Which of the 14 films with (100) faces reaches an ionisation energy of 5.55 eV, within 0.20 eV? We answer this by calculating candidates one at a time with HSE06@PBE in GPAW 26.7.0. We did not relax the structures with the same method. They had been relaxed with r2SCAN before these calculations.

We start from the band gap of each candidate, which earlier calculations provide:

| candidate | crystal structure | film | band gap (eV) |
|---|---|---|---|
| SiGe5(100) | I-4m2 | 8.0 Å, H-capped | 1.83 |
| CsRbO2(100) | Imm2 | 4.2 Å | 2.37 |
| AlGa2P3(100) | C2 | 5.8 Å | 1.21 |
| ZrO2(100) | P4_2/nmc | 5.4 Å | 4.41 |
| BaCdSbF(100) | P4/nmm | 6.8 Å | 0.92 |
| AlGa2As3(100) | Imm2 | 6.0 Å | 0.94 |
| MgHg2Te3(100) | I-4m2 | 4.6 Å | 2.17 |
| NaNO2(100) | Imm2 | 5.3 Å | 4.25 |
| HfSnO4(100) | Cmmm | 6.7 Å | 3.45 |
| Al2GaSb2As(100) | Imm2 | 8.6 Å | 1.52 |
| Al2B3As5(100) | C2 | 4.1 Å | 0.73 |
| SnO2(100) | rutile | 12.1 Å | 2.99 |
| HfGeO4(100) | Cmmm | 6.5 Å | 3.43 |
| AlIn2Sb3(100) | I-4m2 | 9.2 Å | 1.32 |

Earlier results for films with (100) faces show that those with a larger band gap mostly have a higher ionisation energy. We use this to guide the choice of candidates.

1. The search begins with BaCdSbF(100), with an ionisation energy of 3.47 eV.
2. The result is below the target, which points to a crystal with a larger band gap. Next is MgHg2Te3(100) (2.17 eV), giving 5.70 eV.

This is within the tolerance, so this crystal is the one sought.